# LaTe (rock salt): mean nearest-neighbour distance against biaxial strain in the (111) plane

Aim: find the biaxial strain in the (111) plane at which LaTe (rock salt) has a mean nearest-neighbour distance of 3.247 Å, within 0.001 Å, using PBE in CP2K 2026.2. Calculations can be done at -4.5, -3, -1.5 and 0 % and at no other settings.

The search starts at 0 %, which gives 3.252 Å. Stretching a crystal usually moves its atoms apart. With the current value too high, the next setting is -3 %, which yields 3.242 Å. A straight line through the two latest runs hits the target at about -1.5 %. At -1.5 %, the nearest available setting, the result is 3.247 Å. This meets the target of 3.247 Å within tolerance, and no further runs are needed.